We look for the share of Zr replaced by W that brings the density of ZrO2 (P2_1/c) to 5.800 g/cm³ (tolerance 0.300 g/cm³), calculating with PBEsol in the unnamed plane-wave code. The calculations can be run at 0, 25, 50, 75 and 100 % and at no other settings.

A first run at 100 % yields 12.122 g/cm³. 50 % is tried next and gives 8.617 g/cm³. It was the only direction left, because the first run used an extreme setting and its value was too high. A straight line through the two latest runs hits the target near 10 %, so the next run is at 0 %. It gives 5.866 g/cm³. This meets the target of 5.800 g/cm³ within tolerance, and the search ends after three runs in total.